The share of Al replaced by In at which AlFeCo2 (Heusler) attains a prescribed density of states near the Fermi level

This section seeks the share of Al replaced by In for which AlFeCo2 (Heusler) attains a density of states near the Fermi level of 0.45 states/eV per atom, allowing a deviation of 0.02 states/eV per atom. The density of states near the Fermi level is calculated with r2SCAN using the unnamed code. Runs were possible at 0, 33.3, 66.7 and 100 % only, and the discussion below is confined to these settings.

The first calculation, at 100 %, gives 0.66 states/eV per atom. An extreme setting was chosen for the first run, and the result exceeds the target. Consequently the search is confined to one side of the range. The next run, at 66.7 %, returns 0.56 states/eV per atom. Linear estimation from the two latest runs suggests a setting of about 30 %. The nearest available choice, 33.3 %, is calculated next and yields 0.49 states/eV per atom. Drawing a straight line through the two most recent results, the target would be met at approximately 14 %. The calculation is therefore made at 0 %, the nearest available setting, and gives 0.38 states/eV per atom. The search ends without a setting that meets the tolerance. The settings 0 % and 33.3 % are adjacent, and their results enclose the target of 0.45 states/eV per atom, but both lie outside the permitted deviation. The closest result is that of 33.3 %, namely 0.49 states/eV per atom. Interpolating linearly between the two gives an estimate of about 21 %.